Using PBE in VASP, we searched for the biaxial strain in the (001) plane giving a birefringence of 0.1199 for CaCrO4 (I4_1/amd), to within 0.0008. Only the settings -1.5, -0.75, 0, +0.75 and +1.5 % were accessible to the calculations.

We started at 0 %, which gave 0.1158. Too low, with no direction known from one run: the next run was at -0.75 % and gave 0.1114. Following a straight line through the previous two runs to about +0.70 %, we ran at the nearest setting, +0.75 %, and obtained 0.1198. That result lay close enough to the target of 0.1199, so no further runs were made.